**Screening of crystals that contain palladium for a given mean nearest-neighbour distance**

Candidates are taken from 15 crystals that contain palladium and calculated one by one with VASP 6.6.1 at the PBEsol level, until one has a mean nearest-neighbour distance within 0.0300 Å of 2.0496 Å. Known values of mean atomic mass for all candidates:

```
candidate	structure	mean atomic mass (u)
K2PdH4	I4/mmm	27
CoPd4PtSi3	Pm	85
InAg2AuPd	R3m	127
Pd3AsP	Pmm2	85
AuPd2Bi	Heusler	155
Fe2CoPd5	P4/mmm	88
NaLaPd10	P6/mmm	102
Fe2Co2Ni2PdPt	Pmmm	81
PdTeSe	P2_13	104
La2NiPdSi4	Amm2	69
Fe2PdPt	P4/mmm	103
MnAlPd2	Heusler	74
Pd3Pt	R-3m	129
InPd2	Pnma	109
Fe3PdN	Pm-3m	58
```

The choice of the next candidate follows a trend seen in earlier results for crystals that contain palladium: a higher mean atomic mass mostly comes with a larger mean nearest-neighbour distance.

Pd3AsP is calculated first. Result: 2.3868 Å. Since the value is above the target, K2PdH4 is chosen for its lower mean atomic mass (27 u). Result: 1.9803 Å. Below target. A candidate with a higher mean atomic mass is taken: Fe3PdN, mean atomic mass = 58 u, giving 2.0570 Å. This is the crystal being searched for, and the search ends.